## Selecting from sheets that contain tin by electron affinity

Which of 9 sheets that contain tin has an electron affinity of 3.3 eV, within 0.1 eV? The electron affinity is calculated with LDA in GPAW, one candidate at a time. The calculations start from structures already relaxed with r2SCAN+rVV10.

Each candidate's band gap is known from earlier calculations and appears in the following table.

| candidate | form | band gap (eV) |
|---|---|---|
| SnO | 2 layers | 2.1 |
| MgSnP2S6 | 2 layers | 1.7 |
| SnBiSbTe4 | single layer | 0.6 |
| SnTe | single layer | 0.8 |
| GeSnBi4Te8 | 2 layers | 0.6 |
| GeSnSeS | 2 layers | 0.9 |
| SnPS3 | 3 layers | 1.5 |
| Sn2TeSe | single layer | 0.9 |
| PtSnSe4 | 3 layers | 0.4 |

Earlier results for sheets that contain tin link band gap and electron affinity: where the band gap is larger, the electron affinity is mostly smaller. This rule guides the search. The first calculation, for GeSnSeS, gives 4.2 eV. Too high, so the search moves to a larger band gap. MgSnP2S6, at 1.7 eV, gives 4.1 eV. The result is too high. Next is SnO, whose band gap is larger at 2.1 eV, and it gives 3.4 eV. This crystal meets the target within the tolerance, which ends the search.